### WSiGe (Cmcm): adjusting strain along [100] under uniaxial stress to reach a given uniaxial stress

Using VASP 6.6.1 at the LDA level, we searched for the strain along [100] under uniaxial stress giving WSiGe (Cmcm) a uniaxial stress of 5.5 GPa, within 0.6 GPa. We can carry out calculations at -1.6, -0.8, +0.8 and +1.6 %, and at no other settings.

A first calculation at +0.8 % yields 3.5 GPa. So far the result is too low, and more stretching needs more tensile stress. That points to +1.6 %, which gives 6.7 GPa. No setting meets the tolerance. The target of 5.5 GPa lies between the results for the neighbouring settings +0.8 % and +1.6 %, but neither is close enough. The closer is +1.6 %, at 6.7 GPa. A straight line between the two results reaches the target at about +1.30 %.